For BeF2 (P3_121), which thickness of a film with (0001) faces gives a minimum direct gap of 6.905 eV, within 0.009 eV? We answer this with calculations in GPAW, using PBE. Before these calculations, the structures were relaxed with r2SCAN. Calculations can be run only at the following settings: 7, 8.7, 10.4 and 12.2 Å.

The first run, at 7 Å, gives 6.997 eV. With the first setting already at the limit of the range and its result too high, every remaining candidate lies on one side. Next in line is 10.4 Å, with a result of 6.866 eV.

The target lies between the results at 7 Å and at 10.4 Å, so the next run is at 8.7 Å, between the two. It gives 6.910 eV. This is within the tolerance of the target, and the search is complete.